## Adjusting pressure to reach a chosen lattice parameter a in InCo4Bi (P-6m2)

Task: set the pressure so that the lattice parameter a of InCo4Bi (P-6m2) is 4.252 Å, within 0.005 Å. Method: PBEsol. Program: VASP. The choice of setting is limited to 0, 3, 6 and 12 GPa.

At 0 GPa, the first run gives 4.316 Å.

Result so far: too high. From physics, pressure usually shortens the lattice parameters. The search therefore continues with 3 GPa, which gives 4.285 Å.

A straight line through the last two runs reaches the target at about 6.2 GPa. The nearest available setting is 6 GPa. It gives 4.255 Å.

The target 4.252 Å is met within the tolerance. The search ends here.